Which of the crystals that contain tin reaches a chosen formation energy

We look among 13 crystals that contain tin for one whose formation energy equals −2.666 eV/atom to within 0.100 eV/atom. Each candidate in turn receives an LAK calculation in VASP.

The starting point is the mean nearest-neighbour distance of each candidate, which earlier calculations supply as follows.

```
candidate  structure  mean nearest-neighbour distance (Å)
CoSn       NiAs type                               2.6202
SnSiO4          Cmmm                               1.8384
Ti4AlSnC2      P-6m2                               2.3405
GeSn       NiAs type                               2.9665
HfSnO4         P-4m2                               2.0318
SiGe2Sn3          Cm                               2.5837
ZnSnN2        Pna2_1                               2.0757
IrSn          P6/mmm                               2.7522
Si4SnC5          R3m                               1.9051
SiSn3           P3m1                               2.7183
BaSnB2O6         R-3                               1.5841
SrSnB2O6         R-3                               1.5659
CsKSn2P2        P3m1                               2.9128
```

For crystals that contain tin, previous results indicate that mean nearest-neighbour distance and formation energy mostly rise together, so that a larger mean nearest-neighbour distance points to a higher formation energy. This serves as a guide in the search.

We take ZnSnN2 first and obtain a formation energy of −0.165 eV/atom. Since the result exceeds the target, the next candidate has a smaller mean nearest-neighbour distance. We take BaSnB2O6 (1.5841 Å) and find −2.696 eV/atom. This crystal matches the target −2.666 eV/atom and ends the search after two runs.